For NdClO (P4/nmm), a volume per atom of 17.533 Å³ is wanted, within 0.007 Å³. The strain along [100] under uniaxial stress that gives it is found from PBEsol calculations in VASP 6.6.1. Only the settings 0, +0.5, +1 and +1.5 % are available for runs.

At +0.5 %, a first value of 17.519 Å³ is obtained.

The present value is too low. The side to search is set by a known relation: stretching a crystal usually gives it more volume. Accordingly +1 % is used. It yields 17.553 Å³. The target of 17.533 Å³ is bracketed by +0.5 % and +1 %. These settings are neighbours, so nothing lies between them. Neither result is within the tolerance. +0.5 % gives the closest value, 17.519 Å³. The estimate from a straight line between the two is about +0.71 %.